For Ru (hcp), the biaxial strain in the (0001) plane is sought at which the density equals 11.84 g/cm³ within a tolerance of 0.03 g/cm³. The calculations are done with PBE in Quantum ESPRESSO. The settings for which runs can be made are limited to -1, 0, +1 and +2 %. Values between or beyond these cannot be calculated.

The first run, at 0 %, gives 12.17 g/cm³.

With the value too high, the choice of the next setting follows from physics: stretching a crystal usually lowers its density. The run at +2 % gives 11.83 g/cm³.

This is within the tolerance, and the search ends here.

An interpolation between the runs places the exact value of 11.84 g/cm³ at about +1.94 %.